Goal: a minimum direct gap of 2.04 eV (within 0.01 eV) for Ba2TiSnO6 (P4/mmm), reached by changing the biaxial strain in the (100) plane. Calculations were done with PBE in CP2K. Only the settings -2.4, -1.6, -0.8 and 0 % were available for the runs.

At 0 %, the first calculation gave 1.76 eV. After the first run at the end of the range gave too low a value, the only settings left were on one side of it. We ran -1.6 % next. The result was 1.98 eV. From a linear estimate through the last two runs, the target lay at about -2.04 %. We ran the nearest available setting, -2.4 %, and got 2.04 eV. This was within the tolerance, so the search ended after three runs.